We ask at which thickness of a film with (10-10) faces the band gap of AgCl (wurtzite) reaches 2.762 eV, within 0.005 eV. We answer this with HSE06@PBE calculations in GPAW. The crystal structures were relaxed beforehand with PBEsol. Calculations are available only at 3.6, 7.3, 10.9 and 14.6 Å.

The first run, at 10.9 Å, gives 2.777 eV. The first value is too high. To learn which way to move, we run at 3.6 Å. This gives 3.301 eV.

The last step went the wrong way. We move to the other side, to 14.6 Å. It gives 2.765 eV. The target, 2.762 eV, is thus met within the tolerance. In total the search took three runs.